### Adjusting the biaxial strain in its plane to set the mean nearest-neighbour distance of GeSe (single layer)

The aim was to find the biaxial strain in its plane that brings the mean nearest-neighbour distance of GeSe (single layer) to 2.5430 Å, within a tolerance of 0.0006 Å, on the basis of PBE calculations carried out in VASP. Runs can be carried out only at -2, -1, 0, +1 and +2 %, with no intermediate settings.

The first run, at 0 %, gives 2.5417 Å. With the value below the target and only one point available, we added a run at -2 %, which yields 2.5477 Å.

The results at -2 % and 0 % enclose the target, so we continued at -1 % between them, which gives 2.5448 Å. Although the target of 2.5430 Å falls between the results for -1 % and 0 %, which are neighbours among the available settings, neither lies within the tolerance. We therefore report 0 % as the closest setting, with 2.5417 Å. A straight line through the two results crosses the target at about -0.4 %.